Which of 14 crystals of space group P-4m2 that contain oxygen has a density of 9.4 g/cm³, within 0.1 g/cm³? Density is calculated one candidate at a time with PET-OMat-S+D3(BJ) in UPET. The candidates, with mean atomic mass as already known:

| candidate | mean atomic mass (u) |
|---|---|
| ZnCdO2 | 52 |
| HfGeO4 | 53 |
| Zn3CdO4 | 47 |
| ZrHfO4 | 56 |
| Zr3HfO8 | 48 |
| LaNbO4 | 49 |
| TaAlO4 | 45 |
| ScNbO4 | 34 |
| HfSn3O8 | 55 |
| MgZnO2 | 30 |
| Hf4Si2GeSnO16 | 51 |
| ZrHf3O8 | 63 |
| HfTi3O8 | 38 |
| NbAlO4 | 31 |

Earlier results for crystals of space group P-4m2 that contain oxygen show that those with a higher mean atomic mass mostly have a higher density. This guides the choice.

The first candidate, NbAlO4, gives 5.1 g/cm³. The value lies below the target, and a candidate with a higher mean atomic mass is taken: ZrHf3O8 (63 u), which gives 9.4 g/cm³. This crystal meets the target of 9.4 g/cm³ within tolerance. Search ends.